We determine the share of Ga replaced by Al at which GaInN2 (P3m1) attains a band gap of 0.37 eV to within 0.03 eV, using PBE in Quantum ESPRESSO. Prior relaxation of the structures used PBEsol. Runs can be carried out only at 0, 33.3, 66.7 and 100 %, with no intermediate settings.

A first calculation at 100 % returns 0.97 eV. The first run used a setting at one end of the available range and gave a value above the target, so only settings on one side remain. The next run, at 66.7 %, gives 0.80 eV. Right direction, insufficient step: we continue to 33.3 % and obtain 0.59 eV.

The result moved toward the target without reaching it. A run further on, at 0 %, returns 0.35 eV. The result is close enough to the target of 0.37 eV, so no further runs are needed. Exactly 0.37 eV would follow at approximately 2.8 %, by interpolation between runs.